### Finding the biaxial strain in the (001) plane that gives SiO2 (rutile) a chosen density

The biaxial strain in the (001) plane is varied until the density of SiO2 (rutile), calculated with PBE in Quantum ESPRESSO 7.5, lies within 0.01 g/cm³ of 4.22 g/cm³. Calculations are available only at -1.5, -1, -0.5 and 0 %.

A first run at 0 % yields 4.13 g/cm³. So far the result is too low, and stretching a crystal usually lowers its density. The search therefore continues with −0.5 %, giving 4.16 g/cm³. Through the last two results, a straight line meets the target at about −1.50 %, so the next run is at −1.5 %. It gives 4.22 g/cm³. That lies close enough to the target of 4.22 g/cm³, and the search stops here.